### On the biaxial strain in the (001) plane required for a given volume per atom of TiSi2 (Fddd)

The aim is to find the biaxial strain in the (001) plane at which the volume per atom of TiSi2 (Fddd) equals 14.69 Å³, within a tolerance of 0.06 Å³. The calculations use MACE-MPA-0 in MACE 0.3.16. The set of settings at which calculations were possible is limited to 0, +1.2, +2.4 and +3.6 %.

The starting point is 0 %, for which the calculation returns 14.00 Å³. The search has so far produced a value that is too low. As stretching a crystal usually gives it more volume, the next run is made at +2.4 %, which returns 14.54 Å³. Drawing a straight line through the two most recent results suggests about +3.1 %. The run is therefore made at +3.6 %, the nearest available setting, and yields 14.82 Å³. No available setting meets the target. The target of 14.69 Å³ lies between the results for the neighbouring settings +2.4 % and +3.6 %, yet neither result falls within the tolerance. The closer of the two is +3.6 %, with 14.82 Å³. Linear interpolation between them reaches the target at approximately +3.0 %.